Our goal is a crystal with a mean nearest-neighbour distance of 2.386 Å, within 0.020 Å, chosen from 8 crystals that contain gallium. The calculations use MACE-MPA-0 in MACE, and we run them for one candidate at a time.

To guide the search, we can use the mean atomic mass, which is known for all candidates. Here it is:

| candidate | mean atomic mass (u) |
|---|---|
| Ga5InAs6 (Cm) | 76.1 |
| Ca2GaAuO4 (P4/mmm) | 51.4 |
| GaPt7 (Fm-3m) | 179.4 |
| GaInAg2S4 (Ama2) | 66.1 |
| AlGa2Sb3 (I-4m2) | 88.6 |
| ScGaN2 (R-3m) | 35.7 |
| SrGaIn (Pnma) | 90.7 |
| Sc3AlGaN5 (Cm) | 30.2 |

When we choose among the candidates, a pattern from earlier results helps. In crystals that contain gallium, those with a higher mean atomic mass mostly also have a larger mean nearest-neighbour distance.

We start with Ca2GaAuO4, whose mean nearest-neighbour distance comes out as 2.197 Å. Since the value is too low, a crystal with a higher mean atomic mass is chosen next. This is Ga5InAs6, with 76.1 u, and it gives 2.499 Å. From a straight line through the two most recent results, we aim for a mean atomic mass of about 66.9 u. The nearest candidate left is GaInAg2S4, at 66.1 u, and the calculation gives 2.390 Å. This lies close enough to 2.386 Å, so the search ends with this crystal after three runs.